Which strain along [100] under uniaxial stress brings the effective hole mass of Sn2TeSe (Pmn2_1) to 0.292 mₑ, within 0.004 mₑ, was established by successive LDA calculations with GPAW with local orbitals. The underlying structures are those obtained from an earlier relaxation with r2SCAN+rVV10. Only the settings 0, +0.8, +1.6 and +2.4 % can be examined, as the runs are restricted to these values.

A first run at 0 % produces 0.206 mₑ. With the first run placed at one end of the range of settings and its result too low, the remaining candidates all lay on one side, and the following run, at +0.8 %, gave 0.209 mₑ.

The last step went in the right direction but not far enough, so the next calculation is made further on, at +2.4 %. It gives 0.293 mₑ. That result falls within the tolerance, which brought the search to an end. The runs suggest, on interpolation, that exactly 0.292 mₑ is reached at about +2.381 %.